**A target mean nearest-neighbour distance among crystals of space group Pmmm**

Calculations with MACE-MPA-0 in MACE 0.3.16 are run on one candidate at a time to find which of 12 crystals of space group Pmmm has a mean nearest-neighbour distance of 2.4036 Å, within 0.0400 Å.

The table below gives the mean atomic mass of each candidate, which was already known before the search began.

```
candidate   mean atomic mass (u)
CoPd3Si8                      50
Sn4TeSe2S                     99
AlCuRh                        64
ZrHfSiGe                      93
Mn2GaPt                       94
Si3GeO8                       24
MgZnHg2O4                     69
BaCaZrHfO6                    54
Cd3Ge3Te5S                   102
Hf3Al5                        84
TiSi2SnO8                     29
FeCo2Pt                       92
```

The choice of candidates followed a trend seen in earlier results for crystals of space group Pmmm, where a higher mean atomic mass mostly comes with a larger mean nearest-neighbour distance. A first calculation, for Si3GeO8, returns 1.8008 Å. The value falls short, so AlCuRh is calculated next, as its mean atomic mass of 64 u is higher. This gives 2.4423 Å. This crystal is the one that was looked for, and the search stopped here.